## Looking through crystals that contain zirconium for a set value of maximum zone-centre phonon frequency without LO shift

Among 10 crystals that contain zirconium, we look for one with a maximum zone-centre phonon frequency without LO shift of 464.3 cm⁻¹, to within 20.0 cm⁻¹. Each candidate is calculated in turn, with PET-OMAD-S in UPET. We start from known values. Earlier calculations give the following volumes per atom:

```json
[
  {"candidate": "ZrAl2", "structure": "Fddd", "volume per atom (Å³)": 18.446},
  {"candidate": "ZrTi5N6", "structure": "C2/m", "volume per atom (Å³)": 9.740},
  {"candidate": "Zr4AlSn", "structure": "P-6m2", "volume per atom (Å³)": 20.718},
  {"candidate": "ZrHf3N4", "structure": "Pm-3m", "volume per atom (Å³)": 11.466},
  {"candidate": "ZrHfO4", "structure": "I4_1/a", "volume per atom (Å³)": 10.978},
  {"candidate": "ZrGeO4", "structure": "I-4m2", "volume per atom (Å³)": 12.406},
  {"candidate": "ZrVSi2", "structure": "Pmc2_1", "volume per atom (Å³)": 15.192},
  {"candidate": "Lu3ZrP4", "structure": "Pm-3m", "volume per atom (Å³)": 19.418},
  {"candidate": "Zr4ZnPt", "structure": "C2/m", "volume per atom (Å³)": 19.524},
  {"candidate": "PbZrO3", "structure": "P4mm", "volume per atom (Å³)": 14.388}
]
```

Earlier results for crystals that contain zirconium show that those with a larger volume per atom mostly have a lower maximum zone-centre phonon frequency without LO shift. We use this to guide the choice.

Our first calculation, for ZrHf3N4, gives 532.1 cm⁻¹. The value is too high. Going to a larger volume per atom, the next candidate is ZrGeO4 at 12.406 Å³, giving 710.9 cm⁻¹. For ZrGeO4, the value went the wrong way despite the rule of thumb. Clearly the volume per atom does not decide everything, and the search continues. Since the result is above the target, we pick ZrAl2, with a larger volume per atom of 18.446 Å³. Result: 348.3 cm⁻¹. Too low, so we move to a smaller volume per atom and try ZrVSi2 (15.192 Å³), which gives 464.8 cm⁻¹. This is the crystal we were looking for, found after four runs.